## Target electron affinity in sheets that contain silicon

Among 8 sheets that contain silicon, one with an electron affinity of 3.0 eV, within 0.1 eV, is sought. The electron affinity is obtained with r2SCAN+D3(BJ) in VASP, one candidate per run. Earlier calculations provide the band gap of all candidates. They are collected in the table below.

| candidate | form | band gap (eV) |
|---|---|---|
| ScSiSe3 | single layer | 1.64 |
| InSiTe3 | 3 layers | 0.81 |
| CrSiTe3 | single layer | 0.73 |
| SiS2 | 3 layers | 1.97 |
| SiP2 | single layer | 1.73 |
| SiH | 5 layers | 2.29 |
| ScSiTe3 | single layer | 0.92 |
| SiP | single layer | 2.16 |

The candidates are sheets that contain silicon. For such sheets that contain silicon, earlier results link a larger band gap with a smaller electron affinity in most cases. The choice relies on this link.

SiS2 is calculated first and gives 3.9 eV. Above target. Next is SiH, chosen for its larger band gap (2.29 eV), with the result 3.0 eV. With this result the target of 3.0 eV is met, and the search stops after two runs.